### Searching films that contain zinc for a wanted value of surface energy

Using PET-OMAD-S+D3(BJ) in UPET 0.3.1, we calculated the surface energy of one candidate at a time, looking among 10 films that contain zinc for a value of 1.25 J/m² within 0.03 J/m². The mean nearest-neighbour distance of each candidate was already known from earlier calculations and is listed below.

| candidate | crystal structure | film | mean nearest-neighbour distance (Å) |
|---|---|---|---|
| ZnCdF4(100) | Cmmm | 13.9 Å | 2.043 |
| ZnCdSeS(11-20) | R3m | 6.1 Å | 2.345 |
| Zn4CdTe2Se3(11-20) | R3m | 4.2 Å | 2.445 |
| Zn5TeSeS3(010) | Imm2 | 5.9 Å | 2.321 |
| ZnCdTeSe(11-20) | P3m1 | 6.4 Å | 2.503 |
| ZnCdHgTe3(100) | Imm2 | 9.0 Å | 2.671 |
| ZnO(10-10) | wurtzite | 5.6 Å | 1.871 |
| ZnBeCdSe3(11-20) | P3m1 | 7.9 Å | 2.318 |
| MgZnHgS3(11-20) | P3m1 | 4.0 Å | 2.282 |
| MgZnO2(11-20) | R-3m | 6.1 Å | 2.000 |

The choice was guided by earlier results for films that contain zinc: among them, a larger mean nearest-neighbour distance mostly came with a lower surface energy.

Starting with ZnBeCdSe3(11-20), we found a surface energy of 0.54 J/m². The value lay below the target, so the search moved to a smaller mean nearest-neighbour distance. For ZnCdF4(100), with 2.043 Å, the calculation gave 0.70 J/m². The last value fell short of the target, so ZnO(10-10), with its smaller mean nearest-neighbour distance of 1.871 Å, was calculated next, giving 1.24 J/m². This crystal fell within the tolerance, so the search was complete after three runs.